**CoPdO2 (R-3m): finding the thickness of a film with (11-20) faces for a given mean nearest-neighbour distance**

We seek the thickness of a film with (11-20) faces at which CoPdO2 (R-3m) has a mean nearest-neighbour distance of 1.885 Å (tolerance 0.001 Å). The mean nearest-neighbour distance is calculated with PBEsol, using Quantum ESPRESSO 7.5. The runs are restricted to 4.2, 5.6, 7 and 8.4 Å, and no other settings are available.

Run 1 at 7 Å: 1.879 Å. This is too low, and one run does not show which way to go, so a second run is made at 8.4 Å. It gives 1.885 Å. This is within the tolerance of the target, so the search ends here.